### Finding the strain along [100] under uniaxial stress that gives V5SiB2 (I4/mcm) the wanted volume per atom

The question is at which strain along [100] under uniaxial stress the volume per atom of V5SiB2 (I4/mcm) reaches 11.136 Å³, within 0.020 Å³. We answer it with r2SCAN calculations in VASP 6.6.1. The set of possible runs is limited to -1.2, 0, +1.2 and +2.4 %.

Our first setting is 0 %, and it gives 11.093 Å³. The value so far is too low. We know that stretching a crystal usually gives it more volume, so the next setting should lie on the side that corrects this. That points to +2.4 %, which gives 11.259 Å³. We've bracketed the target between 0 % and +2.4 %. So we go to +1.2 %, between the two, and get 11.175 Å³. Between 0 % and +1.2 % there is no other setting to try, and the target of 11.136 Å³ lies between their results. Neither is within the tolerance. The best we have is +1.2 %, with 11.175 Å³. A straight-line interpolation suggests the target would sit near +0.6 %.

For reference, here is every run in the order it was made.

<table>
<tr><th>strain (%)</th><th>volume per atom (Å³)</th></tr>
<tr><td>0</td><td>11.093</td></tr>
<tr><td>2.4</td><td>11.259</td></tr>
<tr><td>1.2</td><td>11.175</td></tr>
</table>